The question here is at which strain along [001] under uniaxial stress the transverse strain of BaSrTi2O6 (P4/mmm) reaches 0.17 %, within 0.04 %, and we answer it with PET-OMat-S calculations in UPET. The calculations can only be carried out at -1.5, -0.75, +0.75 and +1.5 %, so the answer has to come from among these settings.

The first run, at -1.5 %, gives 0.39 %.

Our current value is too high. Physics points the way here: a crystal that is stretched in one direction usually shrinks across it. Following that, we moved to +0.75 % and obtained -0.19 %.

Fitting a straight line through the two most recent results gives about -0.65 %, and the nearest setting, -0.75 %, yields 0.19 %.

With that, the result sits within the tolerance of the target, and the search closes after three runs.